I sought, among 14 crystals of four elements, a crystal with a maximum zone-centre phonon frequency without LO shift of 178.93 cm⁻¹ within 20.00 cm⁻¹. The maximum zone-centre phonon frequency without LO shift was computed with PET-OMat-S in UPET 0.3.1, one candidate at a time.

I list here the mean atomic mass of the candidates, a quantity already available for all of them.

```
candidate    structure  mean atomic mass (u)
CaCoNiSn2        I-4m2                    79
TiCrSiC3          P3m1                    27
Pb6Te2SeS3        P2/m                   139
Mg2Mn6CN        P4/mmm                    40
Cu4AgPdSn2         R3m                    88
Na3VAs2Cl2        Fmm2                    43
Mg3Zn2CdSe6       P3m1                    66
Ti3Nb2MoN6      P4/mmm                    42
Ni3Ir3Si2Ge        P-6                    98
ZrTi2MoO8         C222                    34
TiPdTe2S2         P2/m                    79
TiAlWC           P-3m1                    68
Li4SiGeSe6          Cm                    50
Na2CoRuO4         C2/m                    34
```

For crystals of four elements, previous results indicate that the maximum zone-centre phonon frequency without LO shift is mostly lower when the mean atomic mass is higher. This tells me which candidate to take next. The search starts with TiAlWC. Its maximum zone-centre phonon frequency without LO shift is 652.25 cm⁻¹. As the value is too high, I went on to Pb6Te2SeS3, whose mean atomic mass of 139 u is higher. The calculation gives 177.32 cm⁻¹. That matches the target of 178.93 cm⁻¹, and the search among the crystals is complete.